# Volume per atom of BaCl2 (Pnma) as a function of biaxial strain in the (001) plane

Target: volume per atom of BaCl2 (Pnma) at 27.851 Å³ ± 0.060 Å³. Variable: biaxial strain in the (001) plane. Method PBEsol, program VASP. Runs are available only at -3.6, -2.4, -1.2 and 0 %.

Run 1, at -3.6 %: 27.078 Å³. Value so far is too low. Since stretching a crystal usually gives it more volume, the next setting is -2.4 %, which gives 27.437 Å³. Estimate by straight line: -1.0 %. Next run at -1.2 %: 27.818 Å³. That meets the tolerance. No further runs needed.